### Matching a set mean nearest-neighbour distance across crystals of space group Imm2

The target is a mean nearest-neighbour distance of 1.981 Å, within 0.020 Å. The candidates are 11 crystals of space group Imm2. One candidate at a time is calculated with PBEsol in Quantum ESPRESSO. The following table lists each candidate with its mean atomic mass.

```
candidate,mean atomic mass (u)
ZrHf2TiWN5,75
HfTi3NbN5,49
Zn3Hg2SeS4,80
Mg3Zn4O7,32
Al2GaSb2P,66
Y2Sc2AlPN4,38
In2SeS2,75
GaB2As3,53
Al3As2N,41
B3PN2,15
GaInBP3,48
```

This search draws on earlier results for crystals of space group Imm2. In those, the mean nearest-neighbour distance was mostly larger when the mean atomic mass was higher. The next candidate is chosen accordingly. The search starts with Y2Sc2AlPN4. The result is 2.205 Å. This is above the target. The next candidate should have a lower mean atomic mass. The choice is B3PN2 (15 u), which gives 1.640 Å. The linear estimate from the last two results is a mean atomic mass of roughly 29 u. Mg3Zn4O7, with 32 u, is the closest of those left, and its result is 1.968 Å. With this result the search is complete after three runs. This crystal is the answer.